At which pressure does the minimum direct gap of WSiO5 (I4mm) come to 3.932 eV, within 0.020 eV? Calculations with HSE06@PBE in GPAW are used to answer this. The calculations use geometries relaxed earlier with PBEsol. Results can be obtained for 0, 5, 10, 15 and 20 GPa, and for no setting in between or beyond.

At 0 GPa, the first calculation gives 3.586 eV. Starting from an extreme setting gave a value that is too low. That leaves settings on one side only, and the next run, with 5 GPa, gives 3.668 eV. From a straight line through the two latest points, the target lies at about 21.1 GPa. At 20 GPa, the nearest setting, the result is 3.940 eV. This is within the tolerance, and the search ends here.